## A screen of films with (110) faces for a chosen ionisation energy

We have 11 films with (110) faces. We want one whose ionisation energy is 6.55 eV, give or take 0.10 eV. The ionisation energy comes from PBEsol calculations in Quantum ESPRESSO 7.5, one crystal after another. From earlier calculations, the mean nearest-neighbour distance of each candidate is known:

| candidate | crystal structure | film | mean nearest-neighbour distance (Å) |
|---|---|---|---|
| ZrO2(110) | I4_1/amd | 4.2 Å | 1.966 |
| In2Si2O7(110) | C2/m | 15.6 Å | 1.723 |
| BN(110) | zinc blende | 6.4 Å | 1.506 |
| YSc4N5(110) | I4/m | 15.3 Å | 2.150 |
| VNiSi(110) | half-Heusler | 7.7 Å | 2.294 |
| Al2O3(110) | C2/m | 11.3 Å | 1.759 |
| AlIn2N3(110) | – | 11 Å, Al at the surface | 2.007 |
| CsKS(110) | half-Heusler | 5.5 Å | 3.122 |
| Zn3SO2(110) | Cmc2_1 | 15.3 Å | 2.011 |
| CsRbNiF6(110) | F-43m | 6.1 Å | 2.034 |
| HfSiO4(110) | F-43m | 8.7 Å | 1.669 |

Earlier results for films with (110) faces give a useful rule. A larger mean nearest-neighbour distance mostly comes with a lower ionisation energy. So the mean nearest-neighbour distance guides the choice.

We calculate ZrO2(110) first. It gives 5.30 eV. The result is below the target. Next: a crystal with a smaller mean nearest-neighbour distance, namely BN(110) (1.506 Å). Result: 6.57 eV. This crystal meets the target of 6.55 eV. The search ends after two runs.